## Finding a target electron affinity among films that contain nitrogen

In this part I wanted to find out which of 13 films that contain nitrogen has an electron affinity of 3.51 eV, within 0.10 eV. I calculated the electron affinity for one candidate at a time with PBE+D4 in CP2K. All structures were taken from an earlier relaxation with PBEsol. The following table shows the band gap of the candidates, as known from earlier calculations.

| candidate | crystal structure | film | band gap (eV) |
|---|---|---|---|
| InAlN2(11-20) | P3m1 | 6.6 Å | 1.225 |
| Ga2PN(11-20) | R3m | 7.0 Å | 1.042 |
| Al2In3As4N(010) | R3m | 6.0 Å | 0.447 |
| AlN(001) | rock salt | 10.1 Å | 3.564 |
| In2AsN(11-20) | P3m1 | 3.9 Å | 1.419 |
| GaIn2As2N(100) | Imm2 | 7.7 Å | 0.816 |
| AlGaPN(11-20) | P3m1 | 3.5 Å | 2.506 |
| GaN(10-10) | wurtzite | 11.0 Å | 1.632 |
| Ga3In3As5N(100) | – | 12 Å, N at the surface | 0.648 |
| Si2N2O(010) | Cmc2_1 | 8.3 Å | 3.013 |
| GaAlN2(11-20) | P3m1 | 4.7 Å | 1.648 |
| CsCNO(001) | Pnma | 11.2 Å | 4.508 |
| GaAl3N4(11-20) | P3m1 | 4.7 Å | 1.872 |

My choice was guided by a trend in earlier results for films that contain nitrogen: those with a larger band gap mostly have a smaller electron affinity.

My first calculation was for AlGaPN(11-20), with a result of 3.21 eV. The value was too low. I therefore picked GaAl3N4(11-20), with a smaller band gap of 1.872 eV, and got 3.58 eV. This crystal is the one I was looking for, so the search ended there.